This section looks for the strain along [010] under uniaxial stress at which Pt2SiGe (Pmn2_1) has a transverse strain of 0.381 %. A deviation of 0.060 % is allowed. The calculations use PBEsol in VASP. Runs are possible only at the following settings: -1.5, -0.75, +0.75 and +1.5 %.

A first run is made at -1.5 %. It gives 0.546 %. So far the result is too high. Since a crystal that is stretched in one direction usually shrinks across it, the next setting should be +0.75 %. The run with +0.75 % gives -0.281 %. The last two runs define a straight line. This line reaches the target at roughly -1.05 %. The run at the nearest setting, -0.75 %, gives 0.268 %. No setting meets the target of 0.381 %. It falls between the results for -1.5 % and -0.75 %, which are neighbours. Both results miss the tolerance. The best choice is -0.75 %, which gives 0.268 %. Linear interpolation puts the target at about -1.05 %.